Here's the question. At what biaxial strain in the (100) plane does the density of Nb2AuBiO6 (Pmm2) reach 8.66 g/cm³, within 0.03 g/cm³? We answer it with PET-MAD-S 1.6 calculations in UPET 0.3.1. The choices are -4.5, -3, -1.5 and 0 %. Those are the only settings we can run.

At -3 %, the result is 8.81 g/cm³. That's our starting point. The last value was too high. We know stretching a crystal usually lowers its density. That tells us the side to search. 0 % is next, and it gives 8.48 g/cm³. Put a straight line through those two points. The target sits at roughly -1.6 %. We run -1.5 %, the nearest setting, and get 8.64 g/cm³. That is inside the tolerance. We end the search after three runs.